Searching crystals of two elements for a target quasiparticle mass enhancement

The question is which of the 11 crystals of two elements reaches a quasiparticle mass enhancement of 1.235 within 0.030. Each candidate gets its own calculation with PBEsol+DMFT in w2dynamics. The structures were relaxed with r2SCAN before these calculations. The DMFT results are for the paramagnetic state at 600 K.

Earlier calculations provide the maximum instantaneous d-shell moment of every candidate. The table shows them.

\begin{tabular}{lr}
\hline
candidate & max. instantaneous moment of a d shell (μB) \\
\hline
Al2Ni (P2\_1/m) & 1.0 \\
CuS (zinc blende) & 0.6 \\
NbS (I4\_1md) & 1.7 \\
VMn3 (Cu3Au type) & 2.2 \\
Ti5S4 (I4/m) & 1.6 \\
Mn2Al (I4/mcm) & 2.1 \\
TaNi3 (P6\_3/mmc) & 1.0 \\
Al2Ru (Cmcm) & 1.4 \\
NbRh3 (Cu3Au type) & 1.7 \\
Co7Pt (Fm-3m) & 1.7 \\
RuPb2 (P4/mmm) & 1.5 \\
\hline
\end{tabular}

Earlier results for crystals of two elements show that a larger maximum instantaneous d-shell moment mostly goes with a larger quasiparticle mass enhancement. This guides the choice among the candidates.

The search starts with RuPb2. The result is 1.198. Since this falls short of the target, the search moves to a larger maximum instantaneous d-shell moment. Ti5S4 has 1.6 μB and gives 1.245. This is the crystal that was sought. The search ends.